The goal is an effective electron mass of 0.493 mₑ, with a tolerance of 0.008 mₑ. We go through 8 crystals of space group P-3m1 one at a time and calculate the effective electron mass with PBE in GPAW. Earlier calculations provide the following values of the band gap for the candidates.

| candidate | band gap (eV) |
|---|---|
| Y2O3 | 4.188 |
| Al2GaF9 | 5.820 |
| Ba2MgBr6 | 2.685 |
| KAuBr2 | 0.950 |
| Ca2NF | 1.597 |
| Ba2MgCl6 | 3.695 |
| Ba2MgF6 | 5.179 |
| KInBr2 | 2.697 |

The choice follows a trend in earlier results for crystals of space group P-3m1: where the band gap is larger, the effective electron mass is mostly larger as well. The search begins with Al2GaF9. Its effective electron mass comes out at 0.569 mₑ. Since the value is too high, the next choice is Ba2MgF6, with a smaller band gap of 5.179 eV. The calculation returns 0.498 mₑ. This meets the target of 0.493 mₑ, and the search stops after two runs.